**A crystal with a set band gap, sought among crystals of space group I-42m**

The 11 candidates are crystals of space group I-42m, and the aim is a band gap of 0.9 eV within 0.1 eV. Calculations use mBJ in VASP 6.6.1, one candidate per run. Relaxation of the structures was done earlier, with r2SCAN, a different method. The mean atomic mass of each candidate is already known and is listed below.

```
candidate   mean atomic mass (u)
ZnAu2GeS4                     83
ZnCu2SiTe4                    91
Mg2GaAgSe4                    68
TiAl2PbO6                     41
BeAl2SiN4                     18
Zr2HfTiO8                     45
ScTi2AgO6                     34
CdCu2SiTe4                    97
CaTi2PbO6                     44
BeAl2SiAs4                    49
ZrHf2SnSe8                   100
```

The choice was guided by earlier results for crystals of space group I-42m: where the mean atomic mass is higher, the band gap is mostly smaller. The first candidate is BeAl2SiN4, with a band gap of 4.9 eV. To bring the result down, CdCu2SiTe4 is calculated next, with a higher mean atomic mass of 97 u. It gives 0.9 eV. This crystal is the one sought, and the search ends.